### Formation energy across crystals of space group C222: search for a target value

Goal: among 15 crystals of space group C222, find one with a formation energy of -2.520 eV/atom within 0.100 eV/atom. Each candidate is calculated in turn with PBEsol using the unnamed code. Listed below is the volume per atom for each candidate, taken from earlier calculations.

```
candidate    volume per atom (Å³)
Na4AuPd3Pb4                22.366
Mg12Co5Ni                  16.606
SnC2O6                     12.000
AlIn3Au2Sb6                31.525
Zr3HfO8                    14.125
ZrHfMo2O8                  13.356
Li4AuPd3Pb4                20.361
ZrTi3Si4Ge4                15.233
Hf2TiVO8                   12.445
HfTiGe2O8                  11.657
Ge2CO6                     13.076
Ti3TaSi8                   13.904
HfSn3O8                    13.839
K4AuPd3Pb4                 25.605
Si2SnO6                    16.206
```

Guiding the choice is a trend from earlier results for crystals of space group C222: those with a larger volume per atom mostly have a higher formation energy.

1. First up: HfSn3O8, with a formation energy of -2.118 eV/atom.
2. That is too high, so a crystal with a smaller volume per atom is next: SnC2O6, whose volume per atom is 12.000 Å³. It gives -0.893 eV/atom.
3. Against expectation, SnC2O6 lands further from the target. Clearly volume per atom alone does not decide, and the search continues. Since the result exceeds the target, HfTiGe2O8 follows, with a smaller volume per atom of 11.657 Å³, and yields -2.463 eV/atom.

This crystal is the one sought, matching -2.520 eV/atom. The search ends after three runs.